At which biaxial strain in the (001) plane does the volume per atom of Ni2SiGe (Pmc2_1) come to 13.041 Å³, within 0.030 Å³? This is answered with calculations in MACE, using MACE-MPA-0. The available settings are limited to -2.4, -1.2, 0, +1.2 and +2.4 %.

The first setting tried is 0 %. The calculation gives 12.867 Å³. At this point the value is too low. The relevant fact is that stretching a crystal usually gives it more volume. This points to +2.4 % as the next setting. The run gives 13.199 Å³. By a linear estimate, the target lies at about +1.3 %. We take the nearest available setting, +1.2 %. The result is 13.029 Å³. The result falls inside the tolerance. The search is complete.